The question addressed is which pressure gives Cs3I2Br (C2/m) a volume per atom of 36.742 Å³ to within 0.500 Å³. The answer comes from a series of PET-OMAD-S calculations in UPET 0.3.1. No runs can be made between the listed settings, which are 0, 1.5, 3 and 6 GPa.

The search begins at 0 GPa, where the calculation gives 43.159 Å³. The value obtained so far is too high. Because pressure lowers the volume per atom, the search moves to 3 GPa, which gives 36.999 Å³. This result lies within the tolerance around the target of 36.742 Å³, so the search stops here after two runs.